Goal: find, among 10 sheets that contain tellurium, one with an in-plane Young's modulus of 45 N/m (±1 N/m). Each candidate is calculated in turn with CHGNet 0.3.0 in the chgnet package. Previous calculations provide the mean nearest-neighbour distance for each candidate, listed below.

```
candidate  mean nearest-neighbour distance (Å)
ZrTe2                                     2.92
HfTeSe                                    2.76
Bi2Te3                                    3.08
TiTe2                                     2.77
MoTeS                                     2.53
Hf2TeSe3                                  2.70
HfTe2                                     2.90
Ga6Te5Se                                  2.57
Ga2TeSe                                   2.54
TiTeS                                     2.56
```

For sheets that contain tellurium, previous calculations show mean nearest-neighbour distance and in-plane Young's modulus mostly moving in opposite directions: a larger mean nearest-neighbour distance, a lower in-plane Young's modulus. The choice follows from that. The first candidate is HfTeSe, with an in-plane Young's modulus of 19 N/m. Too low. A smaller mean nearest-neighbour distance should help, so the next candidate is MoTeS, with a mean nearest-neighbour distance of 2.53 Å. It gives 44 N/m. It matches 45 N/m, which ends the search after two runs.